Which crystal should we pick? The candidates are 9 crystals of space group Pmm2. The goal is a volume per atom of 13.64 Å³, within 0.60 Å³. We compute the volume per atom of each candidate separately, with PBE in CP2K. The table below lists the mean atomic mass of each candidate. These values are already known.

```
candidate,mean atomic mass (u)
HfW2GeO10,55.6
GaInSbP,84.3
SnGeSiC,57.9
SrPbPI,113.2
ZrTiNb2Si4,54.7
AlBAsN,31.7
AlBPN,20.7
Ta2SiGe,115.7
AlBSbN,43.4
```

For crystals of space group Pmm2, past results show a trend. When the mean atomic mass is higher, the volume per atom is mostly larger as well. We let this guide the search.

We start with SrPbPI. The result is 46.17 Å³.

Since the value exceeds the target, the next candidate should have a lower mean atomic mass. This is AlBPN, at 20.7 u, which yields 11.31 Å³.

A linear estimate from the last two results points to a mean atomic mass near 26.9 u. The closest remaining candidate is AlBAsN, with 31.7 u. Its result is 12.45 Å³.

From a straight line through the last two results, we expect the target near a mean atomic mass of 43.2 u. Among those left, AlBSbN is nearest, with 43.4 u. There we get 14.99 Å³.

After four runs, the search stops here. The results so far and the search rule point to a mean atomic mass between 31.7 u and 43.4 u. None of the untried candidates has a value in that range. The closest result was that of AlBAsN, at 12.45 Å³.